### Locating a chosen density among crystals that contain zirconium

Which of 11 crystals that contain zirconium reaches a density of 4.9 g/cm³, within 0.1 g/cm³? We answer by computing candidates in turn with r2SCAN+D3(BJ) in VASP 6.6.1. The following table gives the known mean atomic mass for all candidates.

```
candidate           mean atomic mass (u)
ZrSe2 (CdI2 type)                  83.06
ZrHfS4 (P-1)                       66.33
Zr2TeSe3 (P-3m1)                   91.16
ZrHf2TiSe6S2 (Cm)                  86.17
ZrSnSeS3 (P3m1)                    64.18
ZrWSe2S2 (Pm)                      82.85
ZrPtSe2S2 (Pm)                     84.73
ZrHfCl8 (P2)                       55.33
ZrTe2S (P2_1/m)                    94.62
ZrHfTe2Se2 (P-3m1)                113.81
ZrSn3S8 (Cm)                       58.65
```

Earlier results for crystals that contain zirconium show that a higher mean atomic mass mostly goes with a higher density. This trend guides the choice of candidates.

The search begins with ZrSnSeS3. Its density is 4.5 g/cm³. This falls short of the target. The next candidate has a higher mean atomic mass. We choose ZrHfS4, with 66.33 u, which yields 4.9 g/cm³. This crystal is therefore the one sought, and the search ends.